Target change in volume per atom for AlIn4BN6 (P3m1) through adjustment of the pressure

Using CHGNet 0.3.0 in the chgnet package, we look for the pressure at which the change in volume per atom of AlIn4BN6 (P3m1) equals -6.926 % to within 0.300 %. Only the settings 4, 8, 12 and 16 GPa can be computed, and the search is restricted to these values.

At 16 GPa, the first calculation gives -9.022 %.

Because the first run already sat at the end of the range and came out too low, every remaining setting lies on one side of it. We therefore continued with 12 GPa and obtained -6.849 %. This is within the tolerance, so the search ends here.